### Finding a target transverse speed of sound among crystals of space group C2/m

This search looks for a crystal with a transverse speed of sound of 2.67 km/s, within 0.10 km/s, among 14 crystals of space group C2/m. Each candidate in turn gets a SevenNet-l3i5+D3(BJ) calculation in SevenNet. We already know the mean atomic mass of each candidate. The values follow.

```
candidate,mean atomic mass (u)
MgTiO3,24
Li2YBiS4,55
LaMg2TaO6,46
ScGaCu2O4,38
LaAlCu2O4,45
Mg3Bi2S2Cl8,56
Al4GeO8,24
Sb4Te3Se3,111
ScAlCu2O4,33
Na2HfZnO4,44
Sc4AlN5,28
Sc4GeO8,29
Sc4InN5,36
LaTaSn2O6,65
```

The choice follows a trend in earlier results for crystals of space group C2/m: where the mean atomic mass is higher, the transverse speed of sound is mostly lower.

1. We start with ScAlCu2O4, which gives 3.34 km/s.
2. Since the value is too high, the next choice is LaMg2TaO6, with a higher mean atomic mass of 46 u. The calculation returns 2.64 km/s.

That identifies the crystal in question, which ends the search after two runs.